# Tuning the minimum direct gap of CdSnO3 (C2/m) by biaxial strain in the (001) plane

Problem: for CdSnO3 (C2/m), which biaxial strain in the (001) plane brings the minimum direct gap to 0.43 eV within 0.01 eV? Each trial is an LDA calculation in VASP 6.6.1. We may compute the crystal at -2, -1, 0, +1 and +2 % and at no other setting.

The first run, at 0 %, gives 0.55 eV. The value is above the target, but one point gives no direction. A second run at +2 % gives 0.43 eV. This lies within the tolerance, so the search ends after two runs.